Calculations with TPSS in VASP, done one candidate at a time, were used to find which of 12 crystals of three elements has a minimum direct gap of 2.74 eV, within 0.10 eV. The input structures are PBEsol-relaxed.

Mean atomic mass is available for all candidates beforehand:

```
candidate	structure	mean atomic mass (u)
Al3AsP2	P3m1	36.30
Zn3CdO4	Amm2	46.57
Ta3SbO10	P4mm	58.90
Sn4Se3S5	Cm	72.67
Ag5PS4	Cmc2_1	69.86
AlInO3	C2/m	37.96
Ti3GeO8	Cm	28.69
Sc2GaN3	I4/mmm	33.61
PbTiO3	cubic perovskite	60.61
OsSbS	P2_1/c	114.68
NaNbO3	R3c	32.78
MgMoO4	I4_1/amd	30.71
```

For crystals of three elements, previous results show a trend: higher mean atomic mass, mostly smaller minimum direct gap. The choice of candidates follows it.

I started with AlInO3. Result: 2.25 eV.

Too low, so next a crystal with a lower mean atomic mass: Ti3GeO8 (28.69 u), which gives 2.73 eV.

That is close enough to 2.74 eV to be within the tolerance, so this crystal is the one sought.